This entry searches 8 crystals of three elements for a mean nearest-neighbour distance of 2.138 Å. A deviation of 0.020 Å is accepted. Each candidate is calculated in turn with MACE-MPA-0+D3(BJ) in MACE 0.3.16.

The mean atomic mass of each candidate is already known. The table lists it.

```
candidate        mean atomic mass (u)
Ga2Se2S3 (C2/m)                  56.2
YSiTe3 (P-31m)                  100.0
CdGeAs2 (I-42d)                  83.7
GaGeTe (R-3m)                    90.0
ScGa2N3 (Imm2)                   37.7
In8As5P3 (P2)                    86.6
Zr3HfO8 (I-42m)                  48.3
AgBiS2 (R-3m)                    95.2
```

Among crystals of three elements, a higher mean atomic mass mostly goes with a larger mean nearest-neighbour distance. This rule comes from earlier results. It is used to pick the next candidate. The calculation for CdGeAs2 comes first. Its mean nearest-neighbour distance is 2.501 Å. The target is lower. Hence Zr3HfO8 is tried, whose mean atomic mass is lower at 48.3 u. Its value is 2.073 Å. The linear estimate from the last two results is a mean atomic mass of roughly 53.7 u. Ga2Se2S3, with 56.2 u, is the closest of those left, and its result is 2.377 Å. The search ends without a match. The results so far and the rule that guided the search place the wanted mean atomic mass between 48.3 u and 56.2 u. No untried candidate has a mean atomic mass in that range. The closest result was that of Zr3HfO8, at 2.073 Å.